Out of 13 crystals that contain vanadium, we want the one with an elastic constant C11 of 444 GPa, give or take 20 GPa. Each candidate gets its own PET-OMat-S run in UPET 0.3.1.

Each candidate has a known formation energy from earlier calculations. They are listed below.

```
candidate  structure  formation energy (eV/atom)
VCl        rock salt                      0.0373
Ti3V2C2N3        R3m                     -1.2021
Sc7V           P-6m2                      0.1168
TaV2C2      P6_3/mmc                     -0.4237
Nb3VWC5          R3m                     -0.3415
ScVC2           R-3m                     -0.4820
Nb2VCN2       I4/mmm                     -0.8008
VCrTe3           R-3                     -0.2610
VIrSi          P-62m                     -0.6123
V2FePd        P4/mmm                     -0.1611
VCr2N3         P-3m1                     -0.6395
Ta3Nb2VN6        P-6                     -1.0741
V5CN4           I4/m                     -0.9396
```

In crystals that contain vanadium, earlier results link the two the other way round. A higher formation energy mostly means a lower elastic constant C11. We let that steer the choice. For VIrSi, the elastic constant C11 is 335 GPa. That's our starting point. Too low. So next we want a lower formation energy. That's V5CN4, at -0.9396 eV/atom. It gives 475 GPa. Draw a straight line through the last two results. Target at a formation energy of about -0.8671 eV/atom. So we take Nb2VCN2, whose formation energy is -0.8008 eV/atom. That gives 484 GPa. The rule of thumb didn't hold for Nb2VCN2. Its result is further from the target. The formation energy alone doesn't decide it. We carry on. To lower the result, we choose a higher formation energy. The candidate VCr2N3 (-0.6395 eV/atom) gives 448 GPa. That matches 444 GPa. This is the one. It took four runs.